# Selecting crystals that contain zirconium by their density of states near the Fermi level

Among 14 crystals that contain zirconium, we searched for one with a density of states near the Fermi level of 1.22 states/eV per atom to within 0.04 states/eV per atom. Each candidate was calculated in turn with LDA as implemented in CP2K. Before these calculations, the structures were relaxed with PBEsol, which is a different method. For all candidates, the mean atomic mass is known in advance, as listed below.

| candidate | structure | mean atomic mass (u) |
|---|---|---|
| Zr2AlN | P6_3/mmc | 55.9 |
| Zr3MoN4 | Cmmm | 53.2 |
| ZrNi2 | cubic Laves | 69.5 |
| ZrNiSi2 | Pmn2_1 | 51.5 |
| ZrVNi4 | C2/m | 62.8 |
| Zr2InC | P6_3/mmc | 77.3 |
| Zr5Al2C3 | R-3m | 54.6 |
| ZrCu | CsCl type | 77.4 |
| ZrTi2MoN4 | R3m | 42.4 |
| ZrCo2 | cubic Laves | 69.7 |
| Zr2Ni | I4/mcm | 80.4 |
| ZrTi2N3 | I4/mmm | 38.2 |
| Zr2Ga | I4/mcm | 84.1 |
| ZrGa2Fe2 | I4/mmm | 68.5 |

Among crystals that contain zirconium, a higher mean atomic mass mostly goes with a higher density of states near the Fermi level, according to earlier results. We use this to guide the search. The first calculation, for ZrTi2N3, gave 0.37 states/eV per atom. The last result fell short of the target. We therefore moved to a higher mean atomic mass and calculated ZrCo2 (69.7 u), obtaining 1.24 states/eV per atom. It is therefore the crystal that was looked for. The search required two runs.